The target is a density of 5.949 g/cm³ for Sn2SeS (R-3m), with a tolerance of 0.007 g/cm³. We vary the biaxial strain in the (10-10) plane and calculate each setting with PET-OMAD-S in UPET 0.3.1. Only the settings -3, -2, -1 and 0 % can be computed, and the search is restricted to these values.

A first run at 0 % yields 5.803 g/cm³. The result so far is too low, and stretching a crystal usually lowers its density. On that basis the search continues with −1 %, which returns 5.847 g/cm³. Following a straight line through the last two runs leads to roughly −3.3 %. The closest available setting, −3 %, yields 5.952 g/cm³. With this result inside the tolerance, the search is complete. It took three runs in total.